Target: a mean nearest-neighbour distance of 2.178 Å ± 0.001 Å for WMoN2 (P-3m1). The setting varied is shear strain between [1-100] and [0001], and each run is a PET-OMat-S calculation in UPET 0.3.1. The available settings are limited to 0, +0.75, +1.5 and +2.25 %.

A first calculation at +2.25 % returns 2.171 Å. An undershoot at the very first run, which used the outermost setting, leaves a single direction open. Moving one step in that direction, to +1.5 %, gives 2.178 Å. This is within the tolerance of the target, so the search ends here.